### Which share of In replaced by Ga brings InAs (wurtzite) to the wanted lattice parameter a?

Our target is a lattice parameter a of 4.3178 Å for InAs (wurtzite), within 0.0200 Å. We vary the share of In replaced by Ga and calculate each setting with r2SCAN in the unnamed code. At present the workflow accepts just the settings 0, 25, 50, 75 and 100 %.

We start at 25 % and get 4.2339 Å. We are below the target, but one result cannot show the direction. A second run at 50 % gives 4.1523 Å. The direction is wrong, so the next run is at 0 %, on the opposite side. It yields 4.3115 Å. The value is close enough to 4.3178 Å, so no further runs follow.